### The effective electron mass of crystals that contain tellurium: a screening

Among 10 crystals that contain tellurium, we look for one that reaches an effective electron mass of 0.24 mₑ, within 0.01 mₑ, calculating each candidate with r2SCAN in VASP.

For each candidate, the minimum direct gap is already known from earlier calculations:

| candidate | structure | minimum direct gap (eV) |
|---|---|---|
| Mg3HgTe2S2 | P3m1 | 1.0 |
| Cd6TeSe3S2 | Pm | 0.8 |
| AlInCdTe2S2 | C2 | 1.6 |
| CaTeO4 | I4_1/a | 2.9 |
| Zn5HgTe6 | Pm | 1.2 |
| Na2Te | antifluorite | 2.7 |
| ZnAg2SiTe4 | I-4 | 1.1 |
| Cd6TeS5 | C2 | 1.3 |
| Pb4Te2SeS | Pm | 0.4 |
| LiTaTeO6 | Imma | 3.7 |

To choose among the candidates, the search uses what earlier results show for crystals that contain tellurium, namely that a larger minimum direct gap mostly comes with a larger effective electron mass.

Starting with Zn5HgTe6, we find an effective electron mass of 0.09 mₑ. Too low, so we pick a crystal with a larger minimum direct gap, namely AlInCdTe2S2 at 1.6 eV. It yields 0.21 mₑ. Since the value is too low, we choose Na2Te, with a larger minimum direct gap of 2.7 eV. The calculation gives 0.24 mₑ. This value meets the target of 0.24 mₑ, so the search has found its crystal.